Goal for In4SbAsP2 (P-4m2): find the biaxial strain in the (001) plane that gives a mean nearest-neighbour distance of 2.652 Å, to within 0.001 Å. Runs are done in MACE at the MACE-MPA-0 level. We can set up runs at -1.5, -0.75, 0, +0.75 and +1.5 % and at no other setting.

Starting at -1.5 %, the calculation gives 2.637 Å. Stretching a crystal usually moves its atoms apart. With the value too low, that points to -0.75 % as the next setting. Result: 2.641 Å.

Straight-line estimate: +1.31 %. The run at +1.5 %, nearest to it, yields 2.657 Å. On a linear estimate the target lies at about +0.80 %. The closest setting that can be run is +0.75 %: 2.651 Å. That is within the tolerance of the target, so the search stops here.

For reference, here is the full list of runs so far, oldest first.

| strain (%) | mean nearest-neighbour distance (Å) |
|---|---|
| -1.5 | 2.637 |
| -0.75 | 2.641 |
| 1.5 | 2.657 |
| 0.75 | 2.651 |